# A prescribed band gap for YGe2SbTe5 (P3m1) and the strain along [0001] under uniaxial stress required to reach it

It is asked at which strain along [0001] under uniaxial stress the band gap of YGe2SbTe5 (P3m1) reaches 0.533 eV, within 0.005 eV. The question is answered by calculations with r2SCAN in GPAW 26.7.0. All calculations were performed on structures that had been relaxed with rev-vdW-DF2 beforehand. The settings open to calculation are restricted to 0, +0.8, +1.6 and +2.4 %.

The first run, at +1.6 %, gives 0.564 eV. The value obtained is too high. To establish which way to go, a further run is carried out at +2.4 %, which yields 0.595 eV. If the last two runs are joined by a straight line, the target is reached at about +0.80 %. The nearest setting that can be used is +0.8 %, where the value is 0.533 eV. Since this falls within the tolerance, the search is complete, three runs having been made.

All runs described in the preceding paragraphs are collected in the following table, in the order in which they were performed.

| strain (%) | band gap (eV) |
|---|---|
| 1.6 | 0.564 |
| 2.4 | 0.595 |
| 0.8 | 0.533 |